At which share of Ti replaced by Zr does the lattice parameter a of SrTiO3 (cubic perovskite) reach 3.991 Å, within 0.010 Å? Calculations with PBE in Quantum ESPRESSO 7.5 answer this. The available settings are 0, 25, 50, 75 and 100 %, and no other values can be run.

The search begins with a run at 100 %, which gives 4.173 Å. Next comes 50 %, which gives 4.058 Å. It is chosen because the first run, made at the extreme setting, gave a value that was too high, so only settings on the opposite side are left to try.

A linear estimate based on the last two runs gives about 21 %. Running at the nearest setting, 25 %, yields 3.998 Å. This is within the tolerance of the target, so the search ends here.